Aim: find the pressure at which Mg2C3 (Pnnm) has an onset of strong absorption of 3.021 eV, within 0.005 eV. Method: PBEsol, run in GPAW. The choice is restricted to 0, 3, 6 and 12 GPa.

First run at 0 GPa: the result is 2.921 eV. The first run used the setting at one end of the range, and its value was too low. Only settings on one side remain, so 3 GPa is next. It gives 2.953 eV.

The last two runs, joined by a straight line, point to about 9.4 GPa. The run is made at 12 GPa, the nearest setting, and gives 3.022 eV. That meets the target of 3.021 eV within the tolerance, so no further runs are needed.